A crystal with a chosen minimum direct gap from among crystals of three elements

Using GPAW 26.7.0 with PBEsol, we calculate the minimum direct gap of 8 crystals of three elements, one at a time, until one reaches 1.3 eV within 0.1 eV. All structures had been relaxed with LDA before these calculations. The mean atomic mass is already known for each candidate and is listed below.

| candidate | mean atomic mass (u) |
|---|---|
| ScInN2 (R-3m) | 46.9 |
| SrLiSb (Pnma) | 72.1 |
| Cd2SeS (P3m1) | 84.0 |
| Li2MnO3 (C2/m) | 19.5 |
| MgSiO3 (C2/m) | 20.1 |
| Si3SnO8 (R3m) | 27.6 |
| TiPbO4 (Cmmm) | 53.2 |
| ZrHfO4 (Cmmm) | 55.6 |

We are guided by a trend from earlier results for crystals of three elements: a higher mean atomic mass mostly comes with a smaller minimum direct gap.

The first candidate is MgSiO3, with a minimum direct gap of 5.0 eV. The result is above the target. Next is SrLiSb, with a higher mean atomic mass of 72.1 u, giving 0.5 eV. A linear estimate from the last two points suggests a mean atomic mass near 62.9 u. Of those left, ZrHfO4, at 55.6 u, comes closest and yields 3.7 eV. The search ends without a hit. Going by the results so far and the rule we followed, the mean atomic mass of the wanted crystal should lie between 55.6 u and 72.1 u. None of the untried candidates meets this. For reference, the nearest result was 0.5 eV, for SrLiSb.